### A search over the share of Ga replaced by Ge for a given lattice parameter c of Al2Ga4P5N (C2)

For Al2Ga4P5N (C2), the question was which share of Ga replaced by Ge would bring the lattice parameter c to 5.310 Å, within 0.002 Å. Runs with PBEsol in the unnamed code were made to settle it. Runs could be carried out only at 0, 8.33, 12.5 and 25 %, so the search was restricted to these settings.

The first run, at 0 %, gave 5.290 Å. With the first run at the end of the available range and its result too low, every remaining candidate lay on one side. We took 12.5 % next and obtained 5.311 Å. The value was within the tolerance of the target, which ended the search.